### A search over the biaxial strain in the (001) plane for the minimum direct gap of In2SiGeO7 (Cm)

The minimum direct gap of In2SiGeO7 (Cm) depends on the biaxial strain in the (001) plane, and the task is to find the setting at which it equals 2.33 eV within 0.02 eV. All calculations use PBEsol in SIESTA 5.4.2. Runs can be carried out only at 0, +0.8, +1.6 and +2.4 %, so the answer has to be found among these settings.

The initial run is made at 0 % and gives 2.36 eV.

With the first run at an extreme setting and its value too high, all remaining choices lay on one side. Of these, +0.8 % was taken next. Its result was 2.27 eV.

The target of 2.33 eV lies between the results for 0 % and +0.8 %, which are neighbouring settings, yet neither result falls within the tolerance. The closest is 0 %, with 2.36 eV. A straight line between the two results reaches the target at about +0.27 %.